The target is a minimum direct gap of 4.5 eV within 0.2 eV. Candidates are 9 crystals of space group R3, calculated successively with WC in SIESTA. The underlying crystal structures were obtained by relaxation with r2SCAN. Known values of mean atomic mass for all candidates are given below.

```
candidate,mean atomic mass (u)
Ti2AlCuO6,28.2
Y2GaInO6,45.8
LaLuScAlO6,48.2
Ru4Si3Ge,70.1
In5BN6,55.7
Al5BN6,19.1
LuScAlInO6,45.8
LuYScAlO6,43.2
ZnCdSiGeO6,37.4
```

Guided by earlier results, in which crystals of space group R3 with a higher mean atomic mass mostly show a smaller minimum direct gap, the search proceeds accordingly. First, LuScAlInO6 is calculated: 3.6 eV. Since the value lies below the target, we turn to LuYScAlO6, whose mean atomic mass is lower at 43.2 u. It gives 4.4 eV. With this result, the crystal matching 4.5 eV is found.